Using LDA in CP2K 2026.2, we went through 15 films that contain indium one candidate at a time, looking for one with an ionisation energy of 5.302 eV, within 0.050 eV. Structural relaxation was carried out separately, with PBEsol, ahead of these calculations.

Each candidate's band gap is already available from earlier calculations, and we list these values here.

| candidate | crystal structure | film | band gap (eV) |
|---|---|---|---|
| In2AsN(11-20) | R3m | 3.9 Å | 1.296 |
| AlGa2InSb4(11-20) | P3m1 | 6.6 Å | 0.458 |
| GaIn3Te4(100) | I-42m | 8.3 Å | 0.409 |
| Al4InSb5(11-20) | R3m | 8.8 Å | 0.724 |
| La2ScInO6(010) | P2_1/c | 11.3 Å | 2.669 |
| ScInO3(100) | C2/m | 23.0 Å | 1.991 |
| In3Sb2P(010) | Imm2 | 13.4 Å | 0.281 |
| AlIn2Sb2P(010) | Cm | 4.4 Å | 1.458 |
| InAlSb2(11-20) | P3m1 | 11.2 Å | 0.855 |
| AlGaInAs3(010) | Imm2 | 4.1 Å | 1.327 |
| In2CS(11-20) | R3m | 5.7 Å | 0.357 |
| GaIn2As2P(11-20) | P3m1 | 8.3 Å | 1.027 |
| ScIn2Cu3O6(010) | C2/m | 14.8 Å | 0.619 |
| AlInAsP(11-20) | R3m | 4.1 Å | 1.826 |
| Sc2Al2InN5(100) | C2/m | 13.2 Å | 0.341 |

For films that contain indium, earlier results indicate that the ionisation energy is mostly higher where the band gap is larger. We rely on this when choosing candidates. The first candidate is Sc2Al2InN5(100), with an ionisation energy of 4.265 eV. Being below the target, this calls for a candidate with a larger band gap. AlInAsP(11-20), at 1.826 eV, gives 5.685 eV. Drawing a straight line through the last two points, we expect the target at a band gap of roughly 1.425 eV. AlIn2Sb2P(010), at 1.458 eV, is the nearest of those remaining and gives 5.283 eV. This is within the tolerance of the target value, so this crystal is the one we were looking for, found after three runs.